# Selection of crystals of space group P6_3/mmc by mean nearest-neighbour distance

Among 8 crystals of space group P6_3/mmc, one is sought whose mean nearest-neighbour distance lies within 0.0300 Å of 2.2962 Å. Candidates are calculated one after the other, using PET-MAD-S 1.6 in UPET 0.3.1. Known values of mean atomic mass for the candidates:

```
candidate	mean atomic mass (u)
GaInO2	54.14
Ti2GeC	45.09
MoAs	85.44
Rb3Sb	94.54
Nb2AlC	56.20
SrAgBi	134.82
AlCuSe2	62.12
Zr4SiC3	53.63
```

Earlier results for crystals of space group P6_3/mmc show that a higher mean atomic mass mostly goes with a larger mean nearest-neighbour distance. This guides the choice of candidates. The first candidate is SrAgBi. Its mean nearest-neighbour distance comes out at 3.0744 Å. This is too high. A crystal with a lower mean atomic mass is next: MoAs, with 85.44 u. It gives 2.5529 Å. A straight line through the last two results puts the target at a mean atomic mass of about 61.13 u. Of the candidates left, AlCuSe2 comes nearest, with 62.12 u. It gives 2.3247 Å. AlCuSe2 meets the target with 2.3247 Å.